**Finding the biaxial strain in the (11-20) plane that gives BaCd2P2 (P-3m1) a wanted minimum direct gap**

Calculations with PBEsol in GPAW are used to determine the biaxial strain in the (11-20) plane at which the minimum direct gap of BaCd2P2 (P-3m1) comes to 0.56 eV, within a tolerance of 0.01 eV. It should be kept in mind that the geometries come from a prior relaxation with PBE. A run is possible at each of -0.5, 0, +0.5 and +1 %, and these are the only settings we can use.

The search opens with a run at 0 %, and the result is 0.60 eV. The result is too high, but a single run leaves the direction open. A second calculation at +1 % gives 0.51 eV. If the last two results are joined by a straight line, the target falls at about +0.44 %. The closest setting on offer is +0.5 %, which gives 0.56 eV. That is within the tolerance around the target of 0.56 eV, which brings the search to an end.

To close this part, the table below summarizes every run in the sequence in which it was carried out.

| strain (%) | minimum direct gap (eV) |
|---|---|
| 0 | 0.60 |
| 1 | 0.51 |
| 0.5 | 0.56 |